At which biaxial strain in the (001) plane does the strain normal to the plane of GeC (rock salt) come to -1.34 %, within 0.30 %? I used PET-OMat-S calculations in UPET 0.3.1 to find out. I can only run the calculation at the following settings: -3, -1.5, +1.5 and +3 %.

At -3 %, the first run gives 2.77 %.
The current value is too high. From physics, a crystal that is stretched in a plane usually gets thinner across it. The next setting is therefore -1.5 %, and there the value is 1.29 %.
A straight line through the two latest runs points to about +1.2 %. The nearest available setting is +1.5 %, where I obtained -1.25 %.
This is within the tolerance, so I ended the search here.